At which biaxial strain in the (110) plane does the in-plane stress of LaRu2P2 (I4/mmm) reach 5.8 GPa, within 0.6 GPa? I answer this question with calculations using WC in SIESTA 5.4.2. The available data are limited to the settings -2.4, -1.2, +1.2 and +2.4 %.

The run at -2.4 %, with which I began, gives -7.0 GPa.

It is known that more stretching needs more tensile stress. With the current value too low, this points me towards -1.2 %, where the result is -3.5 GPa.

A straight line through the last two runs reaches the target at about +2.0 %. The nearest available setting is +2.4 %, and there I obtain 5.9 GPa.

With this result inside the tolerance, no further runs are needed. The search took three runs.